Among 9 crystals of space group P3m1, we seek one whose band gap is 0.74 eV within 0.10 eV, calculating candidates one by one with SCAN in GPAW. The table below lists the formation energy of every candidate, taken from earlier calculations.

| candidate | formation energy (eV/atom) |
|---|---|
| Al2SbAs | -0.3651 |
| Ga2SbAs | -0.2271 |
| Zn2TeSe | -0.6006 |
| Al2NiCu | -0.1206 |
| AlBN2 | -1.1019 |
| AlGa3SbAs3 | -0.3063 |
| ScBN2 | -0.8437 |
| InBN2 | 0.0564 |
| In2SbAs | -0.2252 |

For crystals of space group P3m1, earlier results link a higher formation energy with a smaller band gap in most cases, which indicates where to look next.

For ScBN2, the first candidate, the result is 2.48 eV.

This is too high, so a crystal with a higher formation energy is next: AlGa3SbAs3, with -0.3063 eV/atom. It gives 0.00 eV.

Joining the last two points by a straight line gives about -0.4667 eV/atom as the formation energy for the target. Among those left, Al2SbAs at -0.3651 eV/atom is nearest, with a result of 0.74 eV.

This crystal meets the target of 0.74 eV, so the search ends after three runs.